Screening crystals of space group Amm2 that contain arsenic for a target density

The question was which of 10 crystals of space group Amm2 that contain arsenic had a density of 4.19 g/cm³, within 0.08 g/cm³. The density was calculated for one candidate at a time with r2SCAN+D3(BJ)-ATM in the unnamed plane-wave code.

Each candidate's mean atomic mass had been known before the search and is given here.

```
candidate   mean atomic mass (u)
AlGa2InAs4                 72.62
Ga3InAsN3                  55.12
Ga3InAsP3                  61.48
In4SbAs2P                  95.23
GaIn3As3P                  83.74
Ga4SbAs2P                  72.68
GaIn3BiAs3                105.99
GaAl3As4                   56.29
GaIn3SbAs3                 95.09
Al4SbAs2P                  51.31
```

In earlier results for crystals of space group Amm2 that contain arsenic, those with a higher mean atomic mass tended to have a higher density. Candidates were chosen with this in mind. First, GaIn3As3P was taken, giving a density of 5.34 g/cm³. The result was too high, so a crystal with a lower mean atomic mass was taken next: GaAl3As4, whose mean atomic mass is 56.29 u. It gave 4.13 g/cm³. The crystal therefore met the requirement, and the search stopped here.